Here we search for one setting. What biaxial strain in the (11-20) plane brings the volume per atom of TeO3 (R-3c) to 10.80 Å³? We accept any result within 0.04 Å³. The runs use the unnamed code with PBEsol. Our choice is limited to -4.5, -3, -1.5 and 0 %. Any other setting is outside what we can compute.

Run one, at 0 %, gives 11.68 Å³. So far the value is too high. Since stretching a crystal usually gives it more volume, the search moves to -3 %. That run gives 11.11 Å³.

A linear estimate gives about -4.6 %. We pick -4.5 %, the closest available setting. The run gives 10.83 Å³. That meets the tolerance. No further runs are needed.

The runs above are summarised below. Read the table from top to bottom to follow the order of work.

```
strain (%)  volume per atom (Å³)
0                          11.68
-3                         11.11
-4.5                       10.83
```